Using MACE-MPA-0 in MACE 0.3.16, candidates among 13 crystals that contain ruthenium are calculated one by one until one has a maximum zone-centre phonon frequency without LO shift within 6 cm⁻¹ of 257 cm⁻¹.

The bulk modulus of each candidate is known from earlier calculations:

```
candidate   structure  bulk modulus (GPa)
TiAl2Ru3       P4/mmm              204.14
TaNb2CoRu8         Cm              257.43
CoRu5Mo2         Amm2              285.00
HfTaNbRu3        P4mm              178.86
Co3NiRu3          R3m              229.80
PtRu5           P-6m2              322.77
Al2NiRu       Heusler              196.51
NiPtRu2          C2/m              258.40
TiTa3Ru2       P4/mmm              204.51
CoNiRu2          Pmmm              264.02
Al2CoCuRu2       Cmmm              181.69
Ba2RuBiO6       Fm-3m              123.99
MnNi3Pt3Ru       P4mm              223.22
```

Among crystals that contain ruthenium, a higher bulk modulus has mostly gone with a lower maximum zone-centre phonon frequency without LO shift in earlier results, so the search uses this as a guide.

Candidate one, Al2CoCuRu2, has a maximum zone-centre phonon frequency without LO shift of 329 cm⁻¹. That is too high, so a crystal with a higher bulk modulus comes next: TiTa3Ru2, with a bulk modulus of 204.51 GPa. It gives 259 cm⁻¹. Match found. The search is complete after two runs.